# Finding the strain along [001] under uniaxial stress at which Al3InSb4 (Amm2) reaches a target minimum direct gap

For Al3InSb4 (Amm2), which strain along [001] under uniaxial stress brings the minimum direct gap to 1.297 eV, within 0.008 eV? We calculate it with GLLB-SC, using GPAW 26.7.0. We used structures already relaxed with PBE and did not relax them again. Only -1, 0, +1 and +2 % are possible settings for a run here.

The first run, at 0 %, gives 1.347 eV. This is above the target, and one run is not enough to know which way to move. At −1 % the result is 1.389 eV. A linear estimate through the last two runs points to about +1.2 %. We run the nearest setting, +1 %, and obtain 1.297 eV. That is within the tolerance, so the search stops here.